## Setting the volume per atom of TaNbAl6 (Cmmm) through the biaxial strain in the (010) plane

The aim here is to find the biaxial strain in the (010) plane at which TaNbAl6 (Cmmm) has a volume per atom of 14.97 Å³, within 0.03 Å³, using MACE-MPA-0 calculations in MACE 0.3.16. Calculations can be carried out only at -2.25, -1.5, -0.75 and 0 %, so any answer is restricted to these settings.

Starting at 0 % gives a value of 15.33 Å³. At this point the result is too high. It is known that stretching a crystal usually gives it more volume, so the search moves to -0.75 %, obtaining 15.15 Å³.

The last two runs, joined by a straight line, point to about -1.50 %. Running at the nearest available setting, -1.5 %, gives 14.96 Å³. That is within the tolerance of the target value, and no further runs are needed.

The table below lists every run described above, in the order in which it was carried out.

```
strain (%)  volume per atom (Å³)
0                          15.33
-0.75                      15.15
-1.5                       14.96
```